# Screening crystals that contain aluminium for a target effective electron mass

There are 12 crystals that contain aluminium to choose from. The aim is an effective electron mass of 0.16 mₑ, within 0.01 mₑ. Candidates are calculated one after the other with r2SCAN in GPAW. Before these calculations, the structures were relaxed with another method. That method was PBE.

Earlier calculations give the minimum direct gap of each candidate. The table lists them.

```
candidate    structure  minimum direct gap (eV)
AlGa5N6             Cm                      2.6
AlGaSbAs            Cm                      0.8
AlGaInN3            Cc                      2.0
AlInP2           P-4m2                      2.1
Al2GaSb2As        P3m1                      0.5
Al5InN6             R3                      3.4
Al3GaIn2N6        P31m                      1.9
Al2Ga2Sb3As         Cm                      0.6
Al3Ga2InN6          Cm                      2.4
AlAuO2            R-3m                      2.3
AlGaSbP           Pmm2                      0.7
Al5GaN6             R3                      4.3
```

We use a rule from earlier results for crystals that contain aluminium. In these crystals, the effective electron mass mostly rises with the minimum direct gap. So a larger minimum direct gap points to a larger effective electron mass.

1. The first candidate is Al3GaIn2N6. Its effective electron mass comes out at 0.20 mₑ.
2. The value lies above the target. So the next candidate should have a smaller minimum direct gap. We take AlGaSbP, whose minimum direct gap is 0.7 eV. The result is 0.16 mₑ.

The result lies within the tolerance. So this is the crystal sought.